For HfSnO3 (cubic perovskite), I searched for the pressure that gives a volume per atom of 13.515 Å³, within 0.040 Å³. The runs used PET-OMAD-S in UPET 0.3.1. The settings available to me are 0, 3, 6 and 12 GPa, and nothing in between.

Starting at 0 GPa, I got 13.732 Å³. Right now the value is too high. Since pressure lowers the volume per atom, I moved to 3 GPa. The value there is 13.506 Å³. That is within the tolerance, so the search stops here. By interpolation between the runs, 13.515 Å³ falls at about 2.88 GPa.